The task is to set the strain along [11-20] under uniaxial stress so that the minimum direct gap of Si3N4 (P31c) is 7.58 eV, give or take 0.01 eV. We use GLLB-SC calculations in GPAW. The structures used here come from an earlier relaxation with PBEsol. Only the following settings are possible for the runs: -1.5, -1, -0.5 and 0 %.

We start at 0 %. The result is 7.53 eV. The search started at one end of the range, and the result was too low. That leaves only the settings on one side. I chose -0.5 % for the next run. The result was 7.58 eV. That is close enough to the target of 7.58 eV. The search stops here.